Screening of crystals that contain sulfur for a prescribed maximum lasting d-shell moment

Objective: identify which of 17 crystals that contain sulfur has a maximum lasting d-shell moment of 0.146 μB, within 0.010 μB. The maximum lasting d-shell moment is calculated for one candidate at a time with PBEsol+DMFT in w2dynamics. Structures used in these calculations had been relaxed with r2SCAN+D3(BJ). DMFT describes the paramagnet at 600 K. Table: maximum instantaneous d-shell moment of each candidate, taken from earlier calculations.

| candidate | max. instantaneous moment of a d shell (μB) |
|---|---|
| Nb2S3O (Pm) | 1.7 |
| PdS2 (CdI2 type) | 1.0 |
| Nb2SO3 (Pm) | 1.6 |
| ZrTiS6 (Pm) | 1.5 |
| ZrTiSe2S4 (Pm) | 1.5 |
| VS6N2 (R3) | 1.8 |
| NbSn3S8 (P-3m1) | 1.7 |
| TiWSe2S2 (P3m1) | 1.5 |
| VSb2S6 (R3) | 1.9 |
| Nb2WS6 (P-6m2) | 1.7 |
| TiS3 (P2_1/m) | 1.5 |
| TiS5 (Cmcm) | 1.5 |
| NbS2 (Cmcm) | 1.7 |
| TiS2 (R3m) | 1.5 |
| TiS2 (Pa-3) | 1.4 |
| TaNbS4 (Pm) | 1.7 |
| VWS4 (Cm) | 1.8 |

For crystals that contain sulfur, earlier results indicate that maximum instantaneous d-shell moment and maximum lasting d-shell moment mostly rise together: a larger maximum instantaneous d-shell moment goes with a larger maximum lasting d-shell moment. This relation is used to select candidates.

Run 1, VWS4: 0.279 μB.

To lower the result, Nb2SO3 is chosen, whose maximum instantaneous d-shell moment is smaller (1.6 μB). Its value is 0.141 μB.

The result agrees with the target of 0.146 μB within the tolerance. This crystal is therefore the one sought, found after two runs.